At which biaxial strain in the (001) plane does the band gap of YClO (P4/nmm) come to 6.81 eV, within 0.02 eV? The following runs with G0W0@PBEsol in VASP 6.6.1 settle this. All structures were first relaxed with PBEsol and then used as they were. The workflow can run calculations only at -1.5, 0, +1.5 and +3 %.

Our first setting is 0 %. The result is 6.69 eV.

This is below the target, and one run does not show which way to go, so a second run is made at +1.5 %. It gives 6.81 eV.

Since this is close enough to 6.81 eV, within the tolerance, no further runs are needed. The search took two runs in total.